The biaxial strain in the (001) plane that gives CsCdCl3 (cubic perovskite) a chosen minimum optical phonon frequency

The question here is at which biaxial strain in the (001) plane the minimum optical phonon frequency of CsCdCl3 (cubic perovskite) reaches 43 cm⁻¹, within 1 cm⁻¹. It is answered with r2SCAN calculations in GPAW 26.7.0. For this question the available runs cover 0, +1.5, +3 and +4.5 % only.

Starting at 0 %, the calculation gives 49 cm⁻¹. Too high at the extreme setting, so the next run moves inward. At +3 % the result is 43 cm⁻¹. This result lies within the tolerance, and the search ends.